Which of 12 crystals of three elements has a Fermi velocity of 5.785 ×10⁵ m/s, within 0.300 ×10⁵ m/s? To answer this, the Fermi velocity is calculated for one candidate at a time with vdW-DF-cx in SIESTA 5.4.2.

Values of the mean nearest-neighbour distance, taken from earlier calculations, are shown for every candidate in the table.

```
candidate,structure,mean nearest-neighbour distance (Å)
NbSbCl,P3m1,2.67
VSbCl,P3m1,2.52
ZrTiGe2,P-6m2,2.64
PdRuO2,R-3m,2.03
CoRuSi,half-Heusler,2.37
Pb2PH,P3m1,2.59
Ni2PI,P-6m2,2.44
LiMgCd,half-Heusler,2.77
TaSbCl,P3m1,2.68
Li2CuBi,Heusler,2.79
InCu2Ag,P3m1,2.61
ZnGeN2,P-6m2,1.89
```

Previous results show a trend within crystals of three elements: a larger mean nearest-neighbour distance mostly goes with a higher Fermi velocity. The search uses this to choose.

Calculation begins with ZnGeN2, which gives 3.149 ×10⁵ m/s.

This is too low, so a crystal with a larger mean nearest-neighbour distance comes next: PdRuO2, whose mean nearest-neighbour distance is 2.03 Å. It gives 3.279 ×10⁵ m/s.

A larger mean nearest-neighbour distance is needed after this low result, and CoRuSi, at 2.37 Å, is calculated next, giving 2.257 ×10⁵ m/s.

The result for CoRuSi moved away from the target, against the rule of thumb, so the mean nearest-neighbour distance is not all that determines the outcome. The search continues. A larger mean nearest-neighbour distance is needed after this low result, and LiMgCd, at 2.77 Å, is calculated next, giving 9.213 ×10⁵ m/s.

From a straight line through the two latest points, a mean nearest-neighbour distance of about 2.57 Å is expected to meet the target. Next comes Pb2PH, whose mean nearest-neighbour distance of 2.59 Å is the closest available, with a result of 5.846 ×10⁵ m/s.

That crystal meets the target of 5.785 ×10⁵ m/s, and the search stops here.